Calculations with vdW-DF-cx in SIESTA 5.4.2 are used to locate the biaxial strain in the (001) plane at which the density of states at the Fermi level of Co3PtSi3Ge (Pm) equals 0.41 states/eV per atom to within 0.01 states/eV per atom. The structures had been relaxed with PBE before these calculations. Runs are available only at -1.2, 0, +1.2 and +2.4 %.

The first run, at −1.2 %, gives 0.29 states/eV per atom. A run at one limit of the range gave a value that is too low. The search can only move inward from there. Next comes 0 %, with a result of 0.33 states/eV per atom.

A linear estimate from the last two runs puts the target near +2.4 %. The closest setting available is +2.4 %, and it yields 0.41 states/eV per atom. This is within the tolerance, and the search ends.